**A wanted volume per atom for WMo (Cmmm) by adjusting the biaxial strain in the (001) plane**

The question is which biaxial strain in the (001) plane gives WMo (Cmmm) a volume per atom of 15.562 Å³, with a tolerance of 0.030 Å³. PBE calculations in VASP settle it. Only the settings -3.6, -2.4, -1.2 and 0 % are available for calculation, and no values in between can be run.

At -1.2 %, the first calculation gives 15.779 Å³.

It is known that stretching a crystal usually gives it more volume. Because the current value is too high, the next run used -2.4 % and obtained 15.574 Å³. That result is within the tolerance, and the search stops after two runs.